The aim is to locate the biaxial strain in the (0001) plane for which the volume per atom of Al4C3 (R-3m) comes to 12.0 Å³ within 0.1 Å³, using r2SCAN in VASP 6.6.1. We can run the calculation at -1.5, 0, +1.5 and +3 % and at no other setting.

At 0 %, the first result is 11.4 Å³. At this point the result is too low. We know that stretching a crystal usually gives it more volume, so the search moves to +3 %, and that run gives 12.0 Å³. The result is within the tolerance, which ends the search after two runs.